### Searching crystals of space group R-3m for a target Debye temperature

Which of 12 crystals of space group R-3m has a Debye temperature of 555 K, within 10 K? The Debye temperature is calculated with PET-OMat-S in UPET 0.3.1, one candidate at a time.

The mean atomic mass is already known for every candidate:

\begin{tabular}{lr}
\hline
candidate & mean atomic mass (u) \\
\hline
K2PbP3 & 63 \\
Ta2CrC2 & 88 \\
CoCu3 & 62 \\
Ta2Nb2WGe5 & 109 \\
Ti7CN6 & 31 \\
CrAl3Cd2S8 & 44 \\
Mg3ZnSe4 & 57 \\
Ta2Nb2WSi5 & 87 \\
LuTlTe2 & 159 \\
TiNb3N4 & 48 \\
CsLaS2 & 84 \\
Ta5Al2C3 & 99 \\
\hline
\end{tabular}

The choice draws on earlier results for crystals of space group R-3m: there, a higher mean atomic mass usually comes with a lower Debye temperature.

Candidate one is Ta2Nb2WGe5, at 231 K.

A lower mean atomic mass should raise the result, so TiNb3N4 (48 u) follows and gives 550 K.

After two runs, TiNb3N4 gives 550 K, meeting the target.